Task: find the biaxial strain in the (001) plane at which the minimum direct gap of Al2GaInN4 (Cm) reaches 1.743 eV, within 0.004 eV. We answer this with PBEsol+D3 calculations in GPAW 26.7.0. The structures used here come from an earlier relaxation with PBEsol, which is another method. Pick the setting from this list: -2, -1, 0, +1 and +2 %. Other values cannot be run.

At 0 %, the first run gives 1.715 eV. Too low. With only one run, the direction is unknown. So we try -1 % next and get 1.731 eV. From the last two runs, a straight line points to about -1.8 %. We use -2 %, the nearest available setting. The result is 1.742 eV. That meets the target of 1.743 eV. No more runs are needed.